The task is to find which of 11 crystals of three elements has a shear modulus of 84 GPa, to within 4 GPa. Calculations with PET-OMat-S in UPET give the shear modulus of one candidate at a time.

The following table reports the volume per atom of each candidate as known from earlier calculations.

```json
[
  {"candidate": "LaSc2N3", "structure": "P-3m1", "volume per atom (Å³)": 13.7},
  {"candidate": "Ta3VP4", "structure": "Pmm2", "volume per atom (Å³)": 15.3},
  {"candidate": "NaHgSb", "structure": "P4/nmm", "volume per atom (Å³)": 28.7},
  {"candidate": "HfMoP2", "structure": "Imm2", "volume per atom (Å³)": 16.2},
  {"candidate": "Y4InN5", "structure": "Immm", "volume per atom (Å³)": 14.4},
  {"candidate": "KTlO2", "structure": "Fd-3m", "volume per atom (Å³)": 28.9},
  {"candidate": "ZrSn3Se8", "structure": "R-3m", "volume per atom (Å³)": 27.8},
  {"candidate": "Cr3GaN", "structure": "Pm-3m", "volume per atom (Å³)": 11.2},
  {"candidate": "Zn2HgS3", "structure": "I-4m2", "volume per atom (Å³)": 22.3},
  {"candidate": "ZrGeO4", "structure": "Cmmm", "volume per atom (Å³)": 11.5},
  {"candidate": "Ti2TaRu3", "structure": "P4/mmm", "volume per atom (Å³)": 15.1}
]
```

The choice follows a trend from earlier results for crystals of three elements: those with a larger volume per atom mostly have a lower shear modulus.

1. The search starts with KTlO2, whose shear modulus comes out at 7 GPa.
2. The value lies below the target, and HfMoP2, with a smaller volume per atom of 16.2 Å³, comes next. The calculation yields 87 GPa.

The search ends with HfMoP2, whose value of 87 GPa meets the target after two runs.